### AlBN2 (R3m): adjusting biaxial strain in the (11-20) plane to reach a prescribed mean nearest-neighbour distance

Calculations with PBE, performed in GPAW, are used to determine the biaxial strain in the (11-20) plane at which the mean nearest-neighbour distance of AlBN2 (R3m) equals 1.607 Å to within 0.002 Å. Within this study, a crystal can be evaluated at -3, -2, -1 and 0 % only.

The first run, at 0 %, gives 1.650 Å. So far the value is too high. It is known that stretching a crystal usually moves its atoms apart. The search therefore moves to -1 %, and the result is 1.634 Å. A linear estimate from the two latest runs gives approximately -2.7 %. The nearest available setting is -3 %, where the result is 1.606 Å. The target of 1.607 Å is thereby met within the tolerance, and the search stops here.